Exercise: at which biaxial strain in its plane does the ionisation energy of BN (single layer) reach 5.97 eV, within 0.01 eV? We answer this with rev-vdW-DF2 calculations in VASP 6.6.1. Consider only 0, +1, +2 and +3 %, since runs at any other setting are not possible here.

A first calculation at +1 % gives 6.01 eV. Since the value is too high and one run does not fix the direction, a second point is taken at +3 %. It gives 6.08 eV.

Drawing a straight line through the last two results puts the target near -0.1 %. The closest setting available is 0 %. It gives 5.97 eV. This lies within the tolerance, and the search ends.